Among 11 films that contain nitrogen, a crystal with a band gap of 3.38 eV, within 0.08 eV, was sought. Candidates were calculated one after another with PBE in VASP 6.6.1.

Values of the mean nearest-neighbour distance for all candidates came from earlier calculations and are shown below.

\begin{tabular}{lrrr}
\hline
candidate & crystal structure & film & mean nearest-neighbour distance (Å) \\
\hline
Zn3Si2GeN6(10-10) & P31m & 9.4 Å & 1.7918 \\
AlGaPN(11-20) & P3m1 & 7.0 Å & 1.9949 \\
NbMoN2(11-20) & P6\_3/mmc & 7.3 Å & 2.1074 \\
AlAuC2N4(010) & C2/m & 6.3 Å & 1.4101 \\
Y2Sc3N5(010) & Immm & 7.0 Å & 2.2714 \\
AlBN2(010) & Cm & 6.7 Å & 1.5534 \\
HfTi2CN2(110) & I4/mmm & 6.6 Å & 2.1035 \\
WMoN2(100) & Imm2 & 7.2 Å & 2.1265 \\
AlGa2P2N(010) & Cm & 5.5 Å & 2.0562 \\
Ti2N(100) & rutile & 9.9 Å & 2.0546 \\
B2PN(11-20) & R3m & 5.8 Å & 1.5773 \\
\hline
\end{tabular}

Among films that contain nitrogen, earlier results had shown that a larger mean nearest-neighbour distance was mostly accompanied by a smaller band gap. I used this to choose the next candidate. The calculation for Zn3Si2GeN6(10-10), the first candidate, gave 0.70 eV. The value fell short of the target, and AlAuC2N4(010), whose mean nearest-neighbour distance of 1.4101 Å was smaller, was calculated next. It gave 3.43 eV. This crystal therefore matched the target of 3.38 eV, and the search was complete after two runs.